**A target longitudinal speed of sound among crystals that contain copper**

Which of 11 crystals that contain copper has a longitudinal speed of sound of 4.40 km/s, within 0.08 km/s? The longitudinal speed of sound is calculated for one candidate at a time with PET-OMat-S in UPET 0.3.1.

From earlier calculations, the volume per atom of every candidate is already known:

| candidate | structure | volume per atom (Å³) |
|---|---|---|
| Cu3Ag3N2 | P-4m2 | 17.0 |
| TiNbCu | P4/nmm | 15.7 |
| CoCuRhMo | I-4m2 | 12.9 |
| In2Ni3Cu3Sb2 | Pmm2 | 16.6 |
| CoCu2AuSn4 | P3m1 | 19.7 |
| Cu2GeSe2S | Cmc2_1 | 21.0 |
| CoCu2SnS4 | C2 | 19.8 |
| Al9CuAg2 | P4/mmm | 16.3 |
| BeCuS2 | P-4m2 | 16.0 |
| Al2CuPt | P4mm | 14.6 |
| GaCuSiSe4 | Ama2 | 24.1 |

Among crystals that contain copper, a larger volume per atom mostly goes with a lower longitudinal speed of sound, as earlier results show. We use this to choose among the candidates.

1. The first candidate is In2Ni3Cu3Sb2. Its longitudinal speed of sound comes out as 4.12 km/s.
2. The value is short of the target, so a crystal with a smaller volume per atom comes next. For TiNbCu, with 15.7 Å³, the result is 5.04 km/s.
3. Linear estimate: a volume per atom of about 16.3 Å³. Nearest candidate left: Al9CuAg2, with 16.3 Å³. Result: 4.44 km/s.

The value is within the tolerance. This crystal is therefore the one sought, and the search ends after three runs.